HfB2 (P6/mmm): solving for the pressure that yields a given density

Goal of this workflow: a density of 11.472 g/cm³ (within 0.020 g/cm³) for HfB2 (P6/mmm), reached by adjusting the pressure. Each run is a PET-OMAD-S calculation in UPET. Calculations are possible at 0, 2.5, 5 and 10 GPa, and at no other settings.

At 10 GPa, the first calculation comes out at 11.845 g/cm³. The current result is too high. It is known that pressure raises the density, so the search continues with 2.5 GPa. This gives 11.480 g/cm³. That is close enough to 11.472 g/cm³, and the search ends after two runs.